Choosing the biaxial strain in the (0001) plane for a target density in InNi2SbO6 (R3)

The task is to find the biaxial strain in the (0001) plane at which the density of InNi2SbO6 (R3) reaches 6.97 g/cm³, within 0.01 g/cm³. We answer this with PBEsol calculations in the unnamed plane-wave code. The available settings are -2, -1, 0, +1 and +2 %. Nothing in between can be computed.

The first run, at 0 %, gives 6.84 g/cm³. The result so far is too low. Since stretching a crystal usually lowers its density, the next run uses -1 %, which gives 6.90 g/cm³. A linear estimate from the last two runs points to about -2.2 %. We take -2 %, the closest available setting, and get 6.96 g/cm³. That falls within the tolerance, so the search is finished.